Sought among 11 crystals of the CsCl type: a maximum zone-centre phonon frequency without LO shift of 395 cm⁻¹, within 4 cm⁻¹. Candidates are calculated one at a time with PBEsol in CP2K.

The candidates with their known mean atomic mass:

| candidate | mean atomic mass (u) |
|---|---|
| YZn | 77.14 |
| YIr | 140.56 |
| RuGe | 86.85 |
| ZrCu | 77.39 |
| LaHg | 169.75 |
| NbW | 138.37 |
| IrSi | 110.15 |
| LiPd | 56.68 |
| RuSi | 64.58 |
| TiMo | 71.91 |
| ScAg | 76.41 |

For crystals of the CsCl type, earlier results link a higher mean atomic mass mostly to a lower maximum zone-centre phonon frequency without LO shift. The choice of candidates follows this. NbW first. Its maximum zone-centre phonon frequency without LO shift comes out as 237 cm⁻¹. Since the target is undershot, the next candidate is RuSi, whose mean atomic mass is lower at 64.58 u, and it returns 239 cm⁻¹. Since the result falls short, the next pick has a lower mean atomic mass: LiPd at 56.68 u, yielding 398 cm⁻¹. LiPd meets the target with 398 cm⁻¹, after three runs.